# Target density of Lu2BiN (P4/nmm) reached through the pressure

For Lu2BiN (P4/nmm), the pressure giving a density of 11.74 g/cm³ (within 0.05 g/cm³) is determined by a series of PBEsol runs in the unnamed code. No settings other than 0, 2, 4 and 8 GPa were considered in the runs.

The search is started at 8 GPa, which gives 12.20 g/cm³.

The result is too high, and pressure raises the density. The next setting is therefore 2 GPa, for which 11.51 g/cm³ is obtained.

A straight line through the last two runs reaches the target at about 4.0 GPa. The nearest available setting, 4 GPa, gives 11.75 g/cm³.

This is within the tolerance, and the search is ended.